**Finding the share of P replaced by As that gives Al3Ga2InP6 (Cm) a chosen lattice parameter c**

We want to know at which share of P replaced by As the lattice parameter c of Al3Ga2InP6 (Cm) reaches 6.993 Å, within 0.010 Å. We answer this with MACE-MPA-0+D3(BJ) calculations in MACE 0.3.16. Runs are available at 0, 33.3, 66.7, 83.3 and 100 % and at no other settings.

The first run, at 83.3 %, gives 6.965 Å. Since the result is below the target and one run gives no direction, we add a run at 33.3 %, which yields 6.812 Å. Fitting a straight line through the last two runs, we expect the target near 92 %. The closest setting available is 100 %, and there the result is 7.013 Å. We therefore have to stop without a setting that meets the target. The results for 83.3 % and 100 % bracket the target of 6.993 Å, but both miss the tolerance. 100 % comes closest, giving 7.013 Å. A straight line between the two results crosses the target at about 93 %.